**Search for a density of states near the Fermi level target among crystals that contain cobalt**

This section searches 8 crystals that contain cobalt for a density of states near the Fermi level of 1.08 states/eV per atom within 0.02 states/eV per atom, calculating one candidate after another with rev-vdW-DF2 in VASP 6.6.1. Crystal structures were relaxed beforehand with r2SCAN.

The mean atomic mass of each candidate, known beforehand, is given in the table.

| candidate | structure | mean atomic mass (u) |
|---|---|---|
| V2CoSe4 | C2/m | 68.1 |
| Nb3Co3Si2GeSn | Pm | 70.3 |
| Co7Ir3 | P3m1 | 98.9 |
| Co4W | I4/m | 83.9 |
| FeCo4Ni4 | I4/mmm | 58.5 |
| CoNi2PdSi4 | Pm | 49.4 |
| Co2Sn3Pb | Fmm2 | 113.5 |
| Al4CoNiRu2 | I4/mmm | 53.5 |

The choice is guided by earlier results for crystals that contain cobalt, in which a higher mean atomic mass was mostly accompanied by a higher density of states near the Fermi level.

The first candidate is CoNi2PdSi4, with a density of states near the Fermi level of 0.27 states/eV per atom. The result falls short of the target. The next candidate has a higher mean atomic mass: Co7Ir3 (98.9 u), giving 1.07 states/eV per atom. The tolerance is met, and this crystal is the one looked for. The search took two runs.